## Tuning the in-plane stress of La4FeCuO8 (Cmmm) through the biaxial strain in the (010) plane

The task is to find the biaxial strain in the (010) plane at which La4FeCuO8 (Cmmm) has an in-plane stress of 2.337 GPa. A deviation of 0.400 GPa is allowed. Each run uses PET-OMat-S in UPET. The runs are limited to -1.6, -0.8, +0.8 and +1.6 %.

The first run is at -0.8 %. It gives -2.178 GPa. The result so far is too low. We know that more stretching needs more tensile stress. So the next run uses +0.8 %. It gives 2.230 GPa. The target of 2.337 GPa is met at +0.8 %, with 2.230 GPa. In total we made two runs.